## The pressure at which TiRuBi2O6 (C2/m) reaches a set lattice parameter b

At which pressure does the lattice parameter b of TiRuBi2O6 (C2/m) come to 5.3595 Å, within 0.0040 Å? The search answers this with PBEsol calculations in VASP. Calculations are available only at 0, 4, 8, 12 and 16 GPa.

Run 1 is at 0 GPa and gives 5.4300 Å.

A result that is too high calls for a change of setting. The change is chosen because pressure usually shortens the lattice parameters. 8 GPa is taken next. It yields 5.3879 Å.

A straight line through the last two runs reaches the target at about 13.4 GPa. The nearest available setting is 12 GPa. It gives 5.3673 Å.

The value moved toward the target but did not reach it. A run further on, at 16 GPa, gives 5.3462 Å.

The search ends without a match. The results for the adjacent settings 12 GPa and 16 GPa bracket the target of 5.3595 Å. Both miss the tolerance. The nearer result is 5.3673 Å, from 12 GPa. A straight line between them crosses the target at about 13.5 GPa.